For MgO (rock salt), the question is which biaxial strain in the (001) plane gives a minimum direct gap of 4.492 eV, within 0.020 eV. Calculations with PBE, run in VASP 6.6.1, are used to answer it. The runs were limited to -0.8, 0, +0.8 and +1.6 %, and any answer has to be chosen from among these settings.

The search starts at −0.8 %, and the value there is 4.571 eV. The search began at one boundary of the settings, where the value proved too high. Moving to the only side left, it tries +0.8 % and finds 4.378 eV. Drawing a straight line through the last two points gives about −0.15 % for the target. The nearest setting we can use is 0 %. It gives 4.489 eV. This meets the target within the tolerance, and the search stops after three runs.